### Finding the biaxial strain in the (111) plane that gives KNbH3 (cubic perovskite) a chosen maximum zone-centre phonon frequency without LO shift

Which biaxial strain in the (111) plane gives KNbH3 (cubic perovskite) a maximum zone-centre phonon frequency without LO shift of 1272 cm⁻¹? The tolerance is 8 cm⁻¹. Runs with PBE in Quantum ESPRESSO settle this. The permitted settings are -2, -1, 0, +1 and +2 %. Runs at other settings are not possible.

Starting at 0 % gives a value of 1313 cm⁻¹.

The target is lower. With one run only, the way to go is unclear. The next run is at +2 %. It gives 1232 cm⁻¹.

A straight line through the two latest points reaches the target at roughly +1.0 %. The setting +1 % comes closest. The run there gives 1273 cm⁻¹.

This value counts as a match for the target of 1272 cm⁻¹. The search ends here.